### Locating the share of Na replaced by Li at which Na4B2O5 (C2/c) attains a prescribed volume per atom

For Na4B2O5 (C2/c), the aim is to find the share of Na replaced by Li at which the volume per atom comes to 11.7 Å³ within 0.1 Å³. Calculations with MACE-MPA-0, carried out in MACE, settle the matter. Only the settings 0, 12.5, 50, 87.5 and 100 % are open to calculation, which means that the value in question has to be located within this fixed set.

We begin at 87.5 %, where the calculation gives 9.9 Å³.

Being too low, this calls for a change of setting, but its direction cannot be told from one run. A second run at 50 % gives 10.7 Å³.

A straight line through the last two runs reaches the target at about 3 %. The nearest available setting is 0 %, which gives 11.9 Å³.

Taking the last two results as lying on a straight line gives an estimate of about 8 % for the target. The closest setting available is 12.5 %, where the calculation gives 11.7 Å³.

This lies within the tolerance, and the search ends here.

A complete record of the runs, listed in the order of their execution, is given in the table below.

| share replaced (%) | volume per atom (Å³) |
|---|---|
| 87.5 | 9.9 |
| 50 | 10.7 |
| 0 | 11.9 |
| 12.5 | 11.7 |